Band gap among crystals that contain magnesium

Calculations with PBEsol in FLEUR, done one candidate at a time, are used to find which of 10 crystals that contain magnesium has a band gap of 0.6 eV within 0.1 eV. Relaxed structures served as input, obtained beforehand with HSE06.

The mean atomic mass of each candidate is already known:

```
candidate      structure  mean atomic mass (u)
MgO            rock salt                    20
MgScNO            P4/mmm                    25
MgO2                Pa-3                    19
LuMgNO            P4/mmm                    57
CaMg2Se3           P-3m1                    54
MgSiAs2            I-42d                    51
CaMgInAgSe4          I-4                    75
MgS          zinc blende                    28
MgCdSe2            P-4m2                    74
MgPb2S3             Immm                    89
```

Within crystals that contain magnesium, earlier results link a higher mean atomic mass to a smaller band gap in most cases, which guides the choice of candidates. Starting with LuMgNO gives 0.8 eV. Since the result exceeds the target, MgCdSe2 follows, its mean atomic mass being higher at 74 u. The result is 1.4 eV. MgCdSe2 does not follow the rule of thumb: its result lies further from the target. The mean atomic mass is only part of the picture. With the result too high, MgPb2S3 is chosen for its higher mean atomic mass of 89 u. It returns 0.6 eV. Here the crystal that was looked for is found, and no further candidates are needed.